## Screening crystals of space group I4mm that contain sulfur for a target bulk modulus

Which of 9 crystals of space group I4mm that contain sulfur has a bulk modulus of 63 GPa, within 5 GPa? The bulk modulus is calculated for one candidate at a time with PBEsol in VASP. For each candidate, earlier calculations provide the mean nearest-neighbour distance:

| candidate | mean nearest-neighbour distance (Å) |
|---|---|
| K4Li4Te3S | 2.884 |
| SnPb2Se2S | 2.946 |
| Ba2Ca2BiSbS | 2.987 |
| ZrHf3Si4S4 | 2.573 |
| K4Li4TeS3 | 2.765 |
| K4Li4Se3S | 2.789 |
| Na4Ag4Te2SeS | 2.830 |
| Zr3HfSi4S4 | 2.584 |
| K4Li4SeS3 | 2.742 |

Guiding the choice is a trend seen in earlier results for crystals of space group I4mm that contain sulfur: a larger mean nearest-neighbour distance mostly goes with a lower bulk modulus.

First comes K4Li4Se3S, whose bulk modulus comes out as 27 GPa.

Since the result is too low, the next candidate has a smaller mean nearest-neighbour distance. K4Li4SeS3, with 2.742 Å, gives 29 GPa.

For Zr3HfSi4S4, chosen for its smaller mean nearest-neighbour distance of 2.584 Å after a result that was too low, the calculation gives 141 GPa.

For a target of 63 GPa, the expected mean nearest-neighbour distance range is 2.584 Å to 2.742 Å, given the results so far and the rule that steered the search. Among the candidates not yet tried, none lies in it. The closest computed value is 29 GPa, belonging to K4Li4SeS3.